At which strain along [010] under uniaxial stress does the volume per atom of Li2PdO2 (Immm) come to 10.575 Å³, within a tolerance of 0.010 Å³? To answer this, a series of LAK calculations was run in VASP 6.6.1. Calculations are available only at -2.25, -1.5, -0.75 and 0 %, so the answer can be given only in terms of these settings.

The first run, at 0 %, gives 10.720 Å³. It is established that stretching a crystal usually gives it more volume. As the value found up to this point is too high, the search continued at −1.5 %, where the calculation gave 10.622 Å³. The last two runs, joined by a straight line, suggest that the target lies at about −2.22 %. The next run therefore uses −2.25 %, the nearest setting available, and gives 10.548 Å³. The search ends without a setting that meets the tolerance. The target of 10.575 Å³ lies between the results at the neighbouring settings −2.25 % and −1.5 %, yet neither comes close enough, the nearer being −2.25 % with 10.548 Å³. A straight line between the two results would reach the target at about −1.98 %.